For MgSe (rock salt), the strain along [001] under uniaxial stress is sought that yields a density of 4.216 g/cm³, with a tolerance of 0.004 g/cm³. Answers are obtained from r2SCAN+D3(BJ) calculations carried out with the unnamed plane-wave code. Runs could be performed exclusively at 0, +1.2, +2.4 and +3.6 %, and no intermediate settings were considered.

A first calculation is made at 0 %, giving 4.274 g/cm³. The value obtained so far is too high. Since stretching a crystal usually lowers its density, the next run used +1.2 %, which gave 4.245 g/cm³. A straight line through the last two runs reaches the target at approximately +2.4 %. The nearest available setting, +2.4 %, gives 4.215 g/cm³. This value lies within the tolerance, and the search therefore ends after three runs.